A crystal with the wanted volume per atom among crystals of space group R-3m that contain tellurium

Using MACE with MACE-MPA-0, I went through 11 crystals of space group R-3m that contain tellurium one at a time to find one with a volume per atom of 35.1 Å³, within 0.6 Å³. Here is the known mean atomic mass for every candidate:

```
candidate	mean atomic mass (u)
KBiTe2	125.8
Ge5Te2Se3	85.5
SrPbTe2	137.5
CuSbTe2	110.1
MnCdTe2	105.6
KLuTe2	117.3
GaCuTe2	97.1
MgCr4Te8	96.4
Sn5Te2Se3	108.6
NaBiTe2	121.8
Zn2TeSe	84.3
```

Past results on crystals of space group R-3m that contain tellurium point one way. A higher mean atomic mass usually comes with a larger volume per atom, and that helps decide what to try.

1. Candidate 1 is KBiTe2, with a volume per atom of 37.8 Å³.
2. That's too high, so next is a crystal with a lower mean atomic mass: KLuTe2, at 117.3 u. It gives 34.9 Å³.

So this crystal is the one, and no further candidates need checking.